For ZnS (zinc blende), the question is which biaxial strain in the (001) plane brings the mean nearest-neighbour distance to 2.337 Å, within 0.001 Å. Runs with PBEsol in CP2K settle it. We are restricted to the settings -2, -1, 0, +1 and +2 %, since these are the only ones for which calculations can be run.

At +2 %, the starting point, the result is 2.339 Å.

It helps here to recall that stretching a crystal usually moves its atoms apart. The value obtained so far is too high, so the next run uses +1 %, on the side this indicates, and yields 2.333 Å.

The available settings do not allow the target of 2.337 Å to be met within the tolerance. The two neighbouring settings +1 % and +2 % bracket it, and +2 % comes nearer, with 2.339 Å. A straight line between their results meets the target at about +1.7 %.